The target is a density of 3.92 g/cm³ for TiSnS4 (P-3m1), with an accepted deviation of 0.01 g/cm³. The required biaxial strain in the (0001) plane is found from a series of PBE+D3(BJ) calculations in GPAW 26.7.0. Calculations can be performed only at 0, +0.8, +1.6 and +2.4 %.

The first run is made at 0 % and gives 4.00 g/cm³. Because stretching a crystal usually lowers its density and the current value is too high, +1.6 % is chosen for the next run. It yields 3.92 g/cm³. The target is thereby met within the tolerance, so no further runs are made.